The question here is at which biaxial strain in the (001) plane the density of Fe7Co3NiPd3 (P4mm) reaches 8.95 g/cm³, within 0.01 g/cm³. I answered it with PBE calculations in VASP 6.6.1. Keep in mind that we can run it at 0, +1.2, +2.4 and +3.6 %, and at no other setting.

The first setting tried was +2.4 %, and it gave 8.87 g/cm³.

The value so far is too low. Since stretching a crystal usually lowers its density, the next setting belongs on the side that corrects this, so I tried 0 %, which gives 8.97 g/cm³.

Between 0 % and +2.4 % the result passes the target, so +1.2 % was next. It came out at 8.91 g/cm³.

The closest result comes from 0 %, at 8.97 g/cm³, and it still lies outside the tolerance. The target of 8.95 g/cm³ sits between the results for 0 % and +1.2 %, two neighbouring settings, and a straight line between those results would reach it at about +0.4 %.